A survey of crystals of space group Cm for a prescribed density

Which of 11 crystals of space group Cm has a density of 3.28 g/cm³, to within 0.20 g/cm³? To answer this, the density is calculated with PBEsol in the unnamed code for one candidate at a time.

Each candidate is listed below with its mean atomic mass, which does not need to be calculated.

```
candidate     mean atomic mass (u)
YAl3N4                       28.23
NbSb                        107.33
NaI                          74.95
InSe                         96.90
SiC3                         16.03
Ga3AlN4                      36.52
NiO2                         30.23
MgZnBe5CdTe8                 79.25
AlGaInBAs4                   65.25
CoPt9Ir6                    185.50
Cd4Te3S                     108.06
```

In earlier results for crystals of space group Cm, the mean atomic mass and the density mostly rise together, those with a higher mean atomic mass having a higher density. This serves as a guide to the choice.

1. The search begins with InSe, whose density is calculated to be 5.58 g/cm³.
2. To lower the result, the search moves to a lower mean atomic mass, selecting NaI (74.95 u). The value obtained is 3.69 g/cm³.
3. The last two results, joined by a straight line, point to a mean atomic mass of about 70.19 u. This is best matched among the remaining candidates by AlGaInBAs4 (65.25 u), for which the value is 5.04 g/cm³.
4. The outcome for AlGaInBAs4 runs against the guiding tendency and takes the value further from the target. The mean atomic mass is therefore an imperfect guide, and the search goes on. Being too high, this value points to a crystal with a lower mean atomic mass. Ga3AlN4, with 36.52 u, is calculated next and gives 5.45 g/cm³.
5. With Ga3AlN4, the result moves away from the target, in contrast to what the rule of thumb suggests. Since the mean atomic mass is clearly not decisive by itself, the search is continued. Since the value exceeds the target, the next candidate should have a lower mean atomic mass. The choice falls on SiC3 (16.03 u), which gives 3.28 g/cm³.

Accordingly, this is the crystal that was looked for, and no further candidates need be examined.